The aim was a lattice parameter a of 5.331 Å for ZnGeP2 (P-4m2), with a tolerance of 0.006 Å, reached by varying the share of Ge replaced by Si. All runs were done in VASP at the PBEsol level. Runs were available for 0, 33.3, 66.7 and 100 %, and only for these.

The run at 0 % came first and yielded 5.374 Å.

Next came 33.3 %, which gave 5.331 Å. It was chosen because the first run, made at an extreme setting, had given a value that was too high, leaving settings on one side only.

This lay close enough to 5.331 Å, and the search was ended after two runs.